The target is a density of 9.602 g/cm³ for TaNbAsP (Pmm2), within 0.020 g/cm³, and the setting to find is the biaxial strain in the (001) plane. The runs used MACE-MPA-0 in MACE. The setup allows runs at -1.5, -0.75, 0, +0.75 and +1.5 % and at no other settings.

I started at 0 %, which gives 9.518 g/cm³. The value so far is too low. Since stretching a crystal usually lowers its density, the next run was -1.5 %, which gave 9.663 g/cm³. Drawing a straight line through the last two results puts the target near -0.87 %. I ran the nearest setting, -0.75 %, and got 9.592 g/cm³. This lies within the tolerance of the target, which ends the search.